We search for the biaxial strain in the (0001) plane that brings the minimum direct gap of SiGe (P3m1) to 0.97 eV, allowing 0.02 eV, using PBEsol in GPAW. We can run the calculation at -0.75, 0, +0.75 and +1.5 %, but not at any other setting.

We start at +0.75 % and obtain 0.82 eV. The result falls short of the target. To find the direction, we run at -0.75 % and obtain 1.09 eV. A linear estimate from the last two runs puts the target near -0.08 %. We run at 0 %, the closest available setting, and obtain 0.98 eV. The result is close enough to 0.97 eV, and no further runs are needed.